The task is to find which of 9 crystals that contain titanium has a formation energy of −2.5113 eV/atom, within 0.1000 eV/atom. The formation energy is calculated for one candidate at a time, with MACE-MPA-0 in MACE.

Earlier calculations give the mean nearest-neighbour distance for every candidate. They are listed below.

| candidate | structure | mean nearest-neighbour distance (Å) |
|---|---|---|
| Ti2GeSnC2 | P3m1 | 2.1071 |
| Mg2ZrTiO6 | Fm-3m | 2.1206 |
| ZrTi2Pb3O9 | Cmm2 | 2.0216 |
| TiIr3Ru3Mo | P4mm | 2.7124 |
| HfTiO4 | Pc | 1.9251 |
| HfTiNb2O8 | I-42m | 1.9725 |
| ZrTiSeS3 | Amm2 | 2.4698 |
| CeTi2Ga2Sb | P4mm | 2.7711 |
| Ba2Ti2SO5 | Pmm2 | 2.1080 |

For crystals that contain titanium, earlier results link mean nearest-neighbour distance and formation energy. A higher value of one mostly comes with a higher value of the other. The choice of candidates follows this. The first candidate is HfTiO4. Its formation energy comes out as −3.4432 eV/atom. This result is too low. A crystal with a larger mean nearest-neighbour distance is therefore next. This is Mg2ZrTiO6, with a mean nearest-neighbour distance of 2.1206 Å. It gives −2.6050 eV/atom. This value is close enough to the target. No further crystal is checked.